Identification of a crystal with a specified density among crystals of space group P6_3/mmc

A crystal with a density of 7.97 g/cm³, within a tolerance of 0.20 g/cm³, is sought among 8 crystals of space group P6_3/mmc. Calculations are performed one crystal at a time, with PBEsol+D4 in VASP. The table below lists the candidates together with their mean atomic mass, which is available beforehand.

```
candidate  mean atomic mass (u)
Ni2Si                     48.49
MoS2                      53.36
C                         12.01
MoSe2                     84.63
Tc                        97.00
WS2                       82.65
MoTe2                    117.05
Ag                       107.87
```

The choice of candidates is guided by earlier results for crystals of space group P6_3/mmc, in which a higher mean atomic mass mostly goes with a higher density. MoTe2 was calculated first and yielded 8.30 g/cm³. Since the value was above the target, Ag was tried next, with a lower mean atomic mass of 107.87 u. The result was 11.04 g/cm³. Against the expected trend, Ag moved the value further from the target. Factors other than the mean atomic mass therefore play a part, and the search goes on. As the last result is too high, MoS2, with a lower mean atomic mass (53.36 u), was calculated next and gave 5.27 g/cm³. Joining the last two results by a straight line, the target corresponds to a mean atomic mass of approximately 78.87 u. The calculation for WS2, the nearest remaining candidate at 82.65 u, gave 8.09 g/cm³. This is within the tolerance of the target, so this crystal is the one sought, and the search was ended after four runs.